**A target minimum direct gap among crystals of two elements**

The task: find, among 13 crystals of two elements, a crystal whose minimum direct gap is 2.9 eV within 0.2 eV. We run RPBE in Elk, one candidate at a time. Before these calculations, the structures had been relaxed with PBEsol. The mean atomic mass of each candidate is already known and listed here.

```
candidate	structure	mean atomic mass (u)
CaCl2	fluorite	37.0
TlBr	CsCl type	142.1
MgSe	zinc blende	51.6
SiGe	P-3m1	50.4
TlI	CsCl type	165.6
ScF3	P-3m1	25.5
AlN	zinc blende	20.5
SnC	wurtzite	65.4
BeO	wurtzite	12.5
BaS	rock salt	84.7
PbTe	rock salt	167.4
BaS	NiAs type	84.7
GaN	zinc blende	41.9
```

For crystals of two elements, earlier results point to a pattern: when the mean atomic mass is higher, the minimum direct gap is mostly smaller. We choose candidates with that in mind.

For TlI, the first candidate, the minimum direct gap is 2.0 eV. Below the target, so a lower mean atomic mass is next: TlBr with 142.1 u. Result: 1.8 eV. The result for TlBr moved away from the target, against the rule of thumb, so mean atomic mass is not all that counts. We continue. Since that is too low, we choose BaS (rock salt), with a lower mean atomic mass of 84.7 u, and obtain 2.4 eV. A linear estimate through the last two points suggests a mean atomic mass near 36.9 u. CaCl2, with 37.0 u, is the nearest candidate left, and it gives 5.0 eV. Too high. We move to a higher mean atomic mass and take MgSe, with 51.6 u, which gives 2.9 eV. That is close enough to 2.9 eV. This crystal is the answer, and the search took five runs.